Our task is to find, among 15 crystals of the WC type, a crystal whose density is 4.866 g/cm³, within 0.400 g/cm³. Each candidate is calculated in turn with PET-MAD-S 1.6, using UPET 0.3.1.

The following table gives the mean atomic mass of all candidates, known before the search begins.

| candidate | mean atomic mass (u) |
|---|---|
| TiNi | 53 |
| CuPt | 129 |
| TiSe | 63 |
| TiV | 49 |
| TiTa | 114 |
| MoN | 55 |
| TaN | 97 |
| CdAg | 110 |
| LiPd | 57 |
| TiNb | 70 |
| LiPb | 107 |
| MgZr | 58 |
| GaAg | 89 |
| ZrAl | 59 |
| MnCo | 57 |

A useful guide comes from earlier results for crystals of the WC type. Those with a higher mean atomic mass mostly have a higher density, so we pick candidates with this in mind.

1. Starting with LiPb, we obtain 7.633 g/cm³.
2. Since we are above the target, we choose a crystal with a lower mean atomic mass. GaAg, at 89 u, gives 8.587 g/cm³.
3. For GaAg, the result went the wrong way despite the rule of thumb. Clearly the mean atomic mass does not decide everything, and the search goes on. Since we are above the target, we choose a crystal with a lower mean atomic mass. MgZr, at 58 u, gives 4.270 g/cm³.
4. A straight line through the last two results puts the target at a mean atomic mass of about 62 u. Among the crystals left, TiSe comes nearest, with 63 u, and it gives 6.137 g/cm³.
5. By a straight-line estimate, we want a mean atomic mass of about 60 u. The remaining candidate closest to this is ZrAl, at 59 u, and it gives 5.109 g/cm³.

That is close enough to the target of 4.866 g/cm³, so this crystal is our answer.